It is to be determined at which thickness of a film with (001) faces the density of states near the Fermi level of HfSi2 (Cmcm) reaches 0.304 states/eV per atom, within 0.020 states/eV per atom. This is answered by calculations with PBEsol in GPAW. No setting other than 3.6, 5.5, 7.3 and 9.1 Å can be used in a run.

The initial setting is 3.6 Å, for which the calculation gives 0.623 states/eV per atom.

Because the first run was placed at the end of the available range and its value was too high, the search is restricted to the settings on one side. The next run uses 7.3 Å, and 0.356 states/eV per atom is obtained.

To continue the change that moved the value toward the target, the next run is placed at 9.1 Å. The result is 0.292 states/eV per atom.

This result is accepted as within the tolerance, and the search is concluded.

The runs are summarized in the following table in chronological order.

```
thickness (Å)  DOS within 0.2 eV of the Fermi level (states/eV per atom)
3.6                                                                0.623
7.3                                                                0.356
9.1                                                                0.292
```